# Finding the strain along [100] under uniaxial stress for a target volume per atom in Sr2MgMoO6 (I4/m)

The task is to find the strain along [100] under uniaxial stress that gives Sr2MgMoO6 (I4/m) a volume per atom of 12.52 Å³. The result may differ from the target by 0.02 Å³. Each run uses PET-OMat-S in UPET. We can run calculations at the following settings only: -2.4, -1.2, 0, +1.2 and +2.4 %.

A first calculation at 0 % yields 12.68 Å³.

At this point the value is too high. The relevant fact is that stretching a crystal usually gives it more volume. This points to −2.4 % as the next setting. The run gives 12.53 Å³. This is within the tolerance of the target. The search stops here.